Among 12 crystals of three elements, a crystal with a minimum direct gap of 1.9 eV within 0.1 eV is sought. The minimum direct gap is obtained for one candidate after another from WC calculations in GPAW. Earlier calculations provide the volume per atom for each candidate. These values are given in the following table.

| candidate | structure | volume per atom (Å³) |
|---|---|---|
| Ga2AsP | P-4m2 | 21.8 |
| Sr2ZnN2 | I4/mmm | 18.6 |
| YInN2 | R-3m | 13.3 |
| YAlN2 | R-3m | 11.3 |
| Si2GeO6 | C2 | 13.1 |
| SrPH | R3m | 20.0 |
| Ga3AlAs4 | P-43m | 23.0 |
| ScNiP | half-Heusler | 14.8 |
| ZrSF2 | P4/mmm | 20.9 |
| SrCd2As2 | P-3m1 | 25.0 |
| PbTiO3 | P4mm | 12.6 |
| Mg2FeH6 | Fm-3m | 7.1 |

For crystals of three elements, earlier results indicate that the minimum direct gap is mostly smaller where the volume per atom is larger. This trend is used to select the next candidate.

The first candidate is SrCd2As2, whose minimum direct gap comes out as 0.2 eV. Since the result falls short of the target, the next candidate should have a smaller volume per atom. This is Sr2ZnN2 (18.6 Å³), which gives 0.8 eV. With the result too low, a candidate with a smaller volume per atom is selected, namely YInN2 at 13.3 Å³. It yields 1.9 eV. This crystal meets the target of 1.9 eV within the tolerance and is the one sought.